Calculations with EAM in LAMMPS 22 Jul 2025 are used to find the thickness of a film with (11-20) faces for which TiAl (WC type) attains a surface energy of 1.347 J/m², to within 0.005 J/m². The settings considered here are restricted to 4.3, 5.7, 7.1 and 8.5 Å.

An initial run is made at 7.1 Å and results in 1.257 J/m². The result falls short of the target. A second run, at 8.5 Å, is needed to establish the direction, and it gives 1.256 J/m². The direction of the previous step was incorrect. At 5.7 Å, on the other side, 1.260 J/m² is obtained. The previous step fell short in the right direction. The next run is therefore made at 4.3 Å, giving 1.347 J/m². This lies within the tolerance, and the search was concluded after four runs.